### Which of the crystals of space group R32 has the required density

We look among 11 crystals of space group R32 for one with a density of 7.25 g/cm³, to within 0.20 g/cm³. Each candidate is calculated separately with CHGNet 0.3.0 in the chgnet package. Each candidate's mean atomic mass is known beforehand and appears in the table below.

```
candidate  mean atomic mass (u)
LaSc2SbO6                    45
NbInO3                       51
Ti2SnPbO6                    52
Nb3Ga2W3                    121
BaAl2B2O7                    27
LaYAl2S6                     47
LaTi2BiO6                    54
VInO3                        43
Cr3Mo3Si2                    63
TaInO3                       69
Ni3Se2                       67
```

Earlier results for crystals of space group R32 show that those with a higher mean atomic mass mostly have a higher density. We use this to guide the choice of the next candidate.

The first candidate is Nb3Ga2W3, and its density comes out at 12.06 g/cm³. To bring the value down toward the target, we try a lower mean atomic mass. TaInO3, at 69 u, gives 7.52 g/cm³. According to a straight line through the two most recent results, the target corresponds to a mean atomic mass of about 66 u. The candidate closest to this value is Ni3Se2, with 67 u, and it produces 7.29 g/cm³. This crystal meets the target of 7.25 g/cm³ within the tolerance, so it is the one we were looking for, found after three runs.